# The share of P replaced by N at which GaAlP2 (P-4m2) reaches a given lattice parameter a

Goal: the share of P replaced by N where GaAlP2 (P-4m2)'s lattice parameter a comes to 3.317 Å, within 0.040 Å. Calculations are done with LDA in VASP. Runs are possible only at 0, 25, 62.5, 75 and 100 %.

At 62.5 %, the first run gives 3.403 Å.

Too high, and one run gives no direction. A second run follows at 100 %. It gives 3.119 Å.

Draw a straight line through the last two results. It meets the target near 74 %. So the next run is at 75 %, which gives 3.309 Å.

This meets the target 3.317 Å. No further runs are needed.

The table gives every run from above, in the order of calculation.

```
share replaced (%)  a (Å)
62.5                3.403
100                 3.119
75                  3.309
```